We look for the biaxial strain in the (001) plane that gives AlGa2SbAs2 (Cm) a strain normal to the plane of 0.80 %, within 0.20 %. Each run is an LDA calculation in CP2K 2026.2. Runs were possible at a fixed set of settings only. These were -2, -1, +1 and +2 %.

The first run is at +1 %. It gives -0.74 %. It is known that a crystal that is stretched in a plane usually gets thinner across it. With the value too low, the search turns to -1 %. The result there is 0.76 %. The target is reached, and the search ends after two runs.